The search described below seeks the biaxial strain in the (010) plane at which NbWCN (Pmm2) has a minimum optical phonon frequency of 207.69 cm⁻¹, within 0.50 cm⁻¹, with every run done with PET-OMat-S in UPET. Runs are available at -4.5, -3, -1.5 and 0 % and at no other settings, which means the setting in question can only be one of these.

A first calculation at 0 % yields 197.96 cm⁻¹.

With the first run placed at an extreme setting and its result too low, the remaining choices all lay on one side of it. The search therefore continued with -1.5 %, and the result there was 203.06 cm⁻¹.

Drawing a straight line through the two most recent points puts the target at roughly -2.9 %, and the run at -3 %, the nearest available setting, yields 206.07 cm⁻¹.

A straight line through the last two runs reaches the target at about -3.8 %, so the nearest available setting, -4.5 %, is taken next and gives 208.01 cm⁻¹.

Since the value is within the tolerance, the search ends at this run, having used four runs in total.

Taken together, the runs described above are summarized below in the order of their execution.

| strain (%) | min. optical phonon at Γ (cm⁻¹) |
|---|---|
| 0 | 197.96 |
| -1.5 | 203.06 |
| -3 | 206.07 |
| -4.5 | 208.01 |